Finding the biaxial strain in the (0001) plane for a target Fermi velocity in La (hcp)

We look for the biaxial strain in the (0001) plane that brings the Fermi velocity of La (hcp) to 4.431 ×10⁵ m/s (tolerance 0.002 ×10⁵ m/s), calculating with r2SCAN in Quantum ESPRESSO. Structures come from an earlier relaxation with LDA. Runs are only possible at the settings 0, +1, +2 and +3 %.

The search begins at 0 %, with a result of 4.530 ×10⁵ m/s. +2 % is tried next and gives 4.437 ×10⁵ m/s. It was the only direction left, because the first run used an extreme setting and its value was too high. Not far enough yet. Going further, to +3 %, gives 4.431 ×10⁵ m/s. That is close enough to the target of 4.431 ×10⁵ m/s, and no further runs are needed.